Using UPET 0.3.1 with PET-OMAD-S, we screen 9 crystals of space group P-43m that contain phosphorus one by one for a minimum optical phonon frequency of 106 cm⁻¹ within 6 cm⁻¹. Earlier calculations give the bulk modulus of each candidate:

```
candidate  bulk modulus (GPa)
Ga4As3P                  66.9
Ga4PN3                  141.1
In4PN3                  107.2
Y3ZnTlP4                 42.7
Cu3PSe4                  73.0
B4PN3                   280.0
In4SbP3                  56.7
InB3P4                  125.4
Al4PN3                  157.5
```

Earlier results show that crystals of space group P-43m that contain phosphorus with a higher bulk modulus mostly have a higher minimum optical phonon frequency. The selection follows this trend.

The calculation begins with In4SbP3 and yields 54 cm⁻¹.

Too low. A higher bulk modulus is needed, so Cu3PSe4 (bulk modulus 73.0 GPa) is calculated, giving 57 cm⁻¹.

The result falls short of the target. Next is In4PN3, with a higher bulk modulus of 107.2 GPa, which yields 88 cm⁻¹.

A straight line through the last two results puts the target at a bulk modulus of about 127.1 GPa. Of the remaining candidates, InB3P4 (125.4 GPa) comes nearest and gives 130 cm⁻¹.

The search ends without a match. The results so far and the guiding rule place the wanted bulk modulus between 107.2 GPa and 125.4 GPa, but no untried candidate falls in this interval. The closest result is that of In4PN3, at 88 cm⁻¹.